# Setting the density of WMoTeSe3 (P3m1) through the choice of strain along [1-100] under uniaxial stress

The task is to find the strain along [1-100] under uniaxial stress that puts the density of WMoTeSe3 (P3m1) at 8.300 g/cm³, with a tolerance of 0.010 g/cm³. We calculate with rev-vdW-DF2, using VASP. The available settings are -4.5, -3, -1.5 and 0 %. There are no runs at any other setting.

We start at 0 %. That gives 8.220 g/cm³.
We know that stretching a crystal usually lowers its density. With the current value too low, that points to -3 %, and the run there gives 8.371 g/cm³.
On a straight line through the last two results, the target sits at about -1.6 %. At -1.5 %, the nearest setting, we get 8.295 g/cm³.
That is close enough to 8.300 g/cm³, within the tolerance, so the search ends after three runs.